**Search over pressure for a target mean nearest-neighbour distance of W2Te3Se (P-3m1)**

Calculations (PBE+D3(BJ), VASP 6.6.1) are used to find at which pressure the mean nearest-neighbour distance of W2Te3Se (P-3m1) equals 2.6555 Å, to within 0.0009 Å. Only the settings 0, 1, 2 and 4 GPa are available for calculation.

At 4 GPa, 2.6476 Å is obtained. Because pressure usually brings the atoms closer together, and the value obtained so far is too low, the search was moved to 1 GPa. This run gave 2.6603 Å.

A straight line through the last two runs reaches the target at about 2.1 GPa. The nearest available setting, 2 GPa, gives 2.6559 Å. The result lies within the tolerance of the target, so the search was ended after three runs.